For MgGeO3 (R32), the biaxial strain in the (11-20) plane is varied until the minimum direct gap equals 5.161 eV within 0.020 eV. Each run uses mBJ in VASP 6.6.1. Before these calculations, all structures had been relaxed with r2SCAN. For this search, runs are limited to -1.6, -0.8, 0, +0.8 and +1.6 %.

Run 1 is made at 0 %. Result: 5.001 eV. Since the value is too low and its dependence on the setting is not yet known, a second run is made at +0.8 %. It gives 4.852 eV. By a linear estimate through the last two points, the target lies at about -0.86 %. The next run uses -0.8 % and yields 5.091 eV. The last two runs define a straight line that meets the target at about -1.27 %. At -1.6 %, the nearest setting available, the result is 5.171 eV. With this result inside the tolerance of the target, the search is complete.

The table that follows summarizes every run, in the order in which it was made.

| strain (%) | minimum direct gap (eV) |
|---|---|
| 0 | 5.001 |
| 0.8 | 4.852 |
| -0.8 | 5.091 |
| -1.6 | 5.171 |